**Searching among crystals of space group R3m for a given volume per atom**

This search runs through 13 crystals of space group R3m to find a volume per atom of 22.312 Å³, allowing 0.600 Å³. Calculations with r2SCAN in VASP are done for one crystal at a time. The candidates and their known mean atomic masses are listed here.

```json
[
  {"candidate": "MgSc2O4", "mean atomic mass (u)": 25.5},
  {"candidate": "AlGa3SbP5", "mean atomic mass (u)": 51.3},
  {"candidate": "Al4InP4N", "mean atomic mass (u)": 36.1},
  {"candidate": "K2TaNbO6", "mean atomic mass (u)": 44.8},
  {"candidate": "SiGe2Pb", "mean atomic mass (u)": 95.1},
  {"candidate": "SrPH", "mean atomic mass (u)": 39.9},
  {"candidate": "Co2NiRu2Si10", "mean atomic mass (u)": 44.0},
  {"candidate": "In4BiSbP2", "mean atomic mass (u)": 106.5},
  {"candidate": "GaBAsP", "mean atomic mass (u)": 46.6},
  {"candidate": "Al2In3As3P2", "mean atomic mass (u)": 68.5},
  {"candidate": "Al4SbP3", "mean atomic mass (u)": 40.3},
  {"candidate": "Ga4CdSb4S", "mean atomic mass (u)": 91.0},
  {"candidate": "Al7Sb3P4", "mean atomic mass (u)": 48.4}
]
```

Previous results for crystals of space group R3m relate the two properties. Those with a higher mean atomic mass mostly have a larger volume per atom, and this directs the choice.

The search starts with MgSc2O4, which gives 12.201 Å³. Since the value is too low, the search moves to a higher mean atomic mass. AlGa3SbP5, with 51.3 u, gives 22.121 Å³. The result matches the target of 22.312 Å³ within the tolerance. This crystal is the one looked for.